Pressure and the lattice parameter c of ZnS (P6_3mc)

Question: at which pressure does the lattice parameter c of ZnS (P6_3mc) reach 24.172 Å, within 0.030 Å? Calculations with PBEsol in VASP answer it. The calculations can be done at 0, 2, 4, 6 and 8 GPa and at no other setting.

The search begins at 0 GPa, with a result of 24.774 Å. Because pressure usually shortens the lattice parameters and the current value is too high, the next setting to try is 2 GPa. This yields 24.576 Å. Draw a straight line through the last two results. It meets the target at roughly 6.1 GPa. Next run: 6 GPa, giving 24.248 Å. The last step went the right way but not far enough. The next run is at 8 GPa, further on. It gives 24.103 Å. Neighbouring settings 6 GPa and 8 GPa bracket the target 24.172 Å. Both results miss the tolerance. So no available setting works. The nearest result belongs to 8 GPa: 24.103 Å. Interpolating linearly gives about 7.0 GPa.